Matching a target density within crystals that contain niobium

Our aim is a crystal with a density of 6.75 g/cm³, within 0.20 g/cm³, among 10 crystals that contain niobium. We calculate candidates one after the other with LDA in SIESTA. The following table gives the known mean atomic mass for each candidate.

| candidate | mean atomic mass (u) |
|---|---|
| NbSiC2 (P6_3mc) | 36.3 |
| NbNi3 (Pmmn) | 67.2 |
| ScNbO4 (Pc) | 33.6 |
| Ta2NbGe6 (C222) | 99.0 |
| NbMoN (P3m1) | 67.6 |
| Sr2NbAlO6 (Fm-3m) | 39.1 |
| TaNbP2 (Pc) | 84.0 |
| ScNbMnCo (P4mm) | 62.9 |
| NbWTe2S2 (P3m1) | 99.3 |
| Nb2W2TeSe4S3 (Cm) | 91.1 |

For crystals that contain niobium, earlier results show that the density mostly rises with the mean atomic mass, with a higher mean atomic mass giving a higher density. This steers the search.

1. The search begins with TaNbP2. Its density is 9.14 g/cm³.
2. Too high. We therefore turn to ScNbMnCo, whose mean atomic mass is lower at 62.9 u, and obtain 7.52 g/cm³.
3. The last value lies above the target, so the next candidate needs a lower mean atomic mass. We choose Sr2NbAlO6 (39.1 u), which gives 5.66 g/cm³.

With three runs complete, we find no crystal that meets the goal of 6.75 g/cm³. The data and the guiding rule call for a mean atomic mass from 39.1 u to 62.9 u, and no untried candidate lies in that window. The closest we get is 7.52 g/cm³, for ScNbMnCo.